It was to be found which of 13 crystals of space group P-4m2 reaches a minimum direct gap of 1.29 eV, within 0.10 eV. For this, the candidates were calculated one at a time with G0W0@LDA, using ABINIT 10.8.3. Before these calculations, the structures were relaxed with PBE. Known values of the mean atomic mass for all candidates are listed below.

```
candidate  mean atomic mass (u)
Ga2AsP                    61.34
ScNbO4                    33.64
HfSnO4                    60.20
Si3Sn                     50.74
Cd2SeS                    83.96
YNbO4                     40.97
ZrHfSe4                   97.60
GeSiC2                    31.18
NbAlO4                    30.65
HfTiO4                    48.39
ZrGeO4                    37.98
InAlSb2                   96.33
YTaO4                     55.64
```

Among crystals of space group P-4m2, earlier results indicate that the minimum direct gap is mostly smaller where the mean atomic mass is higher. This served as a guide in the search.

The first calculation was done for InAlSb2 and gave a minimum direct gap of 0.73 eV. To bring the result up, Cd2SeS was taken next, as its mean atomic mass of 83.96 u is lower. It gave 1.32 eV. This agrees with the target of 1.29 eV within the tolerance, and the search was concluded with this crystal. In total, two runs were made.